In this part I wanted to find out at which strain along [010] under uniaxial stress the uniaxial stress of Zn4SiGe3N8 (P1) reaches -1.867 GPa, within 0.400 GPa. To answer this I ran calculations with PET-OMAD-S in UPET. Only -2.4, -1.2, +1.2 and +2.4 % could be used as settings in my runs.

My first run, at -2.4 %, gave -4.262 GPa.

Because more stretching needs more tensile stress, and my value was too low, I tried -1.2 % next and obtained -2.119 GPa.

Since this lies within the tolerance, I took it as the final result and stopped.